To locate the share of Te replaced by Se giving a Debye temperature of 185 K (within 2 K) for ZnCd3Te3S (Amm2), a series of PBEsol calculations was run in GPAW 26.7.0. The grid of settings comprised 0, 33.3, 66.7 and 100 % only.

The first run, at 0 %, gave 178 K. Since the result from the extreme setting used first was too low, all remaining candidates lay on one side of it. The run with 33.3 % followed and yielded 184 K. With this result inside the tolerance, the search ended.